The question was which of 11 crystals that contain germanium had a minimum direct gap of 1.1 eV, within 0.1 eV. We calculated the minimum direct gap one candidate at a time, with optB88-vdW in CP2K. All the crystal structures had been relaxed beforehand with r2SCAN, and those were the structures the calculations used. The mean atomic mass of every candidate was already known and was listed as follows.

| candidate | mean atomic mass (u) |
|---|---|
| GeSnO4 (P-42_1m) | 42.56 |
| Sc2GeS4 (I-4m2) | 41.54 |
| Ge2SiN4 (P2_1/m) | 32.77 |
| Si7Ge3 (I-4m2) | 41.45 |
| GeSnO4 (P2/c) | 42.56 |
| SiGe (zinc blende) | 50.36 |
| TiSiGeO6 (P2) | 27.18 |
| SiGe (wurtzite) | 50.36 |
| SiGeO4 (I4_1md) | 27.45 |
| Ge2SiN4 (Cc) | 32.77 |
| GeC3O8 (C2) | 19.72 |

Earlier work on crystals that contain germanium had shown that a higher mean atomic mass mostly meant a smaller minimum direct gap, so we chose accordingly. The first candidate was Ge2SiN4 (Cc), and its minimum direct gap came out as 2.8 eV. Since the result was above the target, we moved to a higher mean atomic mass and took GeSnO4 (P-42_1m) (42.56 u), which gave 1.2 eV. This was the crystal we wanted, so we stopped there.